The aim here is to find the pressure at which the change in volume per atom of FeCl3 (ReO3 type) comes to -8.906 %, within 0.400 %. Each step is a PBEsol calculation run in VASP 6.6.1. Calculations are available only at 2, 4, 6 and 8 GPa, so the answer has to be one of these settings.

A first calculation at 8 GPa yields -11.343 %.
4 GPa comes next, because the first run sat at an extreme of the range and fell short. It gives -6.549 %.
From a straight line through the two latest points, the target should lie at roughly 6.0 GPa. A run at 6 GPa, the nearest setting to this, yields -9.106 %.
This is within the tolerance, so the search ends here.